Reaching a target mean nearest-neighbour distance in NbH (I4/mmm) by varying the biaxial strain in the (001) plane

The task is to find the biaxial strain in the (001) plane that brings the mean nearest-neighbour distance of NbH (I4/mmm) to 1.9319 Å, within 0.0030 Å. Each run is an r2SCAN calculation in VASP 6.6.1. Runs are available only at -1.5, -0.75, 0, +0.75 and +1.5 %.

At -1.5 %, the first run yields 1.9876 Å. The search starts at the edge of the range of settings. That first value is already too high. So every remaining candidate lies on one side. Next comes 0 %. The result is 1.9547 Å. A straight line through the last two runs reaches the target at about +1.04 %. The nearest available setting is +0.75 %. It gives 1.9430 Å. The last two runs define a straight line. That line hits the target at roughly +1.46 %. The run at +1.5 %, the nearest setting, gives 1.9335 Å. This falls within the tolerance. No further runs are needed.